Question: at which pressure does the band gap of Zn2SeS (R3m) reach 1.53 eV, within 0.01 eV? Calculations with PBEsol in GPAW 26.7.0 answer it. We can run at 0, 1, 2 and 3 GPa only.

A first run at 0 GPa yields 1.43 eV. The opening run took the outermost setting and fell short of the target. This leaves a single direction open. Moving to 1 GPa gives 1.48 eV.

A straight line through the last two runs reaches the target at about 2.0 GPa. The nearest available setting, 2 GPa, gives 1.53 eV. That meets the target: at 2 GPa, the result is 1.53 eV, after three runs.